# Screening crystals of the CsCl type for a target elastic constant C11

Which of 13 crystals of the CsCl type has an elastic constant C11 of 57.0 GPa, within 7.0 GPa? The elastic constant C11 is calculated for one candidate at a time with SevenNet-l3i5 in SevenNet 0.13.0. Values of the mean nearest-neighbour distance, known from earlier calculations, are listed for all candidates below.

\begin{tabular}{lr}
\hline
candidate & mean nearest-neighbour distance (Å) \\
\hline
TaNb & 2.88 \\
NiGe & 2.56 \\
FeCo & 2.46 \\
YIn & 3.27 \\
NiSi & 2.45 \\
CoGe & 2.52 \\
PtSn & 2.93 \\
VMn & 2.49 \\
NiSn & 2.78 \\
ScCd & 3.07 \\
SrCd & 3.53 \\
TiAg & 2.83 \\
MnAg & 2.78 \\
\hline
\end{tabular}

In earlier results for crystals of the CsCl type, the mean nearest-neighbour distance and the elastic constant C11 mostly move in opposite directions, so that a larger mean nearest-neighbour distance tends to accompany a lower elastic constant C11. This informs the choice of candidate.

1. The search starts with NiSi, and the result is 160.6 GPa.
2. Since the value exceeds the target, the next candidate has a larger mean nearest-neighbour distance. This is PtSn (2.93 Å), which yields 120.9 GPa.
3. The value lies above the target. Moving to a larger mean nearest-neighbour distance, the next choice is YIn (mean nearest-neighbour distance: 3.27 Å), with the result 59.2 GPa.

Since the value is sufficiently close to the target of 57.0 GPa, this is the crystal that was being looked for. The search required three runs.